For Pt2Si (I4/mmm), we look for the thickness of a film with (100) faces that gives a mean nearest-neighbour distance of 2.451 Å (within 0.001 Å). Calculations with PET-OMat-S in UPET will tell us. The available settings are 5.9, 7.9, 9.8 and 11.8 Å. No values in between can be computed here.

We begin with a run at 7.9 Å. It returns 2.455 Å. The result lies above the target. One run gives no direction, so we test 5.9 Å. That gives 2.450 Å. This is within the tolerance, and the search ends. In total we made two runs.